Matching a target surface energy within films with (001) faces that contain gold

This report follows a search among 16 films with (001) faces that contain gold. The target is a surface energy of 0.91 J/m² within 0.02 J/m², and we calculate each candidate with EAM in LAMMPS 22 Jul 2025.

Earlier calculations provide the mean nearest-neighbour distance of each candidate, listed below.

```
candidate    crystal structure    film  mean nearest-neighbour distance (Å)
AgAu6(001)                C2/m  12.7 Å                                 2.78
CuAu2(001)                C2/c   6.8 Å                                 2.65
AuPt3(001)                C2/c   4.6 Å                                 2.70
AuPd2(001)                Cmcm   7.9 Å                                 2.73
Au2Pd(001)              I4/mmm  18.1 Å                                 2.79
Au4Pd(001)                C2/m   6.0 Å                                 2.73
Cu5Au(001)                P2/m  12.8 Å                                 2.55
NiAu(001)                 C2/m   8.6 Å                                 2.58
Ta8Au(001)              I4/mmm   6.8 Å                                 2.76
AgAu4(001)                C2/m   6.1 Å                                 2.75
Au(001)                    fcc  16.3 Å                                 2.84
AuPd(001)                 P2/m  11.5 Å                                 2.76
TiAu4(001)                I4/m   7.9 Å                                 2.82
Au8Pt(001)              I4/mmm   8.1 Å                                 2.75
Ag3Au(001)                C2/m   4.9 Å                                 2.75
Cu3Au2(001)               C2/m   5.6 Å                                 2.53
```

Among films with (001) faces that contain gold, a larger mean nearest-neighbour distance mostly goes with a lower surface energy, according to earlier results. The search uses this to pick candidates. The first candidate is TiAu4(001), and its surface energy comes out at 1.06 J/m². Too high. We therefore turn to Au(001), whose mean nearest-neighbour distance is larger at 2.84 Å, and obtain 0.92 J/m². This crystal meets the criterion, and the search closes.